Among 11 crystals that contain germanium, which one has an effective electron mass of 0.206 mₑ, within 0.020 mₑ? To answer this, we calculate the effective electron mass with PBE in CP2K 2026.2, one candidate after another. We begin with known results. Earlier calculations provide the band gap of each candidate, as listed below.

```
candidate     structure  band gap (eV)
Si3Ge2O10          Imm2            4.3
HfGeN2O              Cm            2.4
SiGeSn2O8          Pmmm            1.1
GeO2             P3_221            3.1
SiGeO4             Fmmm            3.7
Hf2SiGeO8         I-4m2            4.6
Al2SiGeO7            Cm            3.4
GeSiO3             Amm2            2.8
Zn2Ge2AsP3           C2            0.8
GeO2             P6_322            2.9
Ba3GeSnB6O16         P1            3.2
```

Earlier results suggest a rule that holds for crystals that contain germanium. Where the band gap is larger, the effective electron mass is mostly larger as well. We follow this rule in choosing candidates.

The search starts with GeSiO3, which gives 0.571 mₑ.

The value is too high. A smaller band gap is called for, so Zn2Ge2AsP3 comes next (0.8 eV). The result is 0.065 mₑ.

Drawing a straight line through the last two points, we expect the target at a band gap of roughly 1.4 eV. We take SiGeSn2O8 (1.1 eV), the nearest remaining. The result is 0.201 mₑ.

With this result the target is met. The search ends here.